Identifying, among crystals of three elements, a crystal with a given effective hole mass

To find which of 14 crystals of three elements reaches an effective hole mass of 1.95 mₑ to within 0.10 mₑ, candidates were calculated in turn using PBEsol as implemented in VASP 6.6.1.

The table below lists the candidates together with their minimum direct gap, taken from earlier calculations.

| candidate | minimum direct gap (eV) |
|---|---|
| KAgO (I4/mmm) | 1.677 |
| Cd4HgS5 (Cm) | 0.647 |
| Al5C3N (P6_3mc) | 1.488 |
| Zr2SN2 (P6_3/mmc) | 1.577 |
| CsICl2 (R-3m) | 2.503 |
| PbTeO3 (P2_1/m) | 2.153 |
| B2SeC (I-42d) | 0.571 |
| Cd5Se4S (I-4m2) | 0.547 |
| Y2TeSe2 (I-4m2) | 0.621 |
| Zn3HgS4 (Cm) | 1.131 |
| B2PN (Pmc2_1) | 0.841 |
| ZnPb3Se4 (P3m1) | 1.226 |
| NaO3F (P2_13) | 2.726 |
| MgZn2S3 (Imm2) | 2.426 |

Among crystals of three elements, a larger minimum direct gap has in earlier results mostly gone with a larger effective hole mass, which served as a guide in choosing the next candidate. The initial candidate, ZnPb3Se4, has a calculated effective hole mass of 0.50 mₑ. The result lies below the target, and the search moves to a larger minimum direct gap. For PbTeO3 (2.153 eV) the calculation yields 1.19 mₑ. Since the value falls short of the target, the next candidate is CsICl2, whose minimum direct gap is larger at 2.503 eV. Its result is 1.31 mₑ. The value being too low, the search turns to NaO3F, which has a larger minimum direct gap (2.726 eV). Its calculated value is 5.14 mₑ. The search ended without a match. Taken together, the results and the rule that guided the search place the sought crystal at a minimum direct gap between 2.503 eV and 2.726 eV, yet none of the remaining candidates falls within that interval. The closest value obtained was that of CsICl2, at 1.31 mₑ.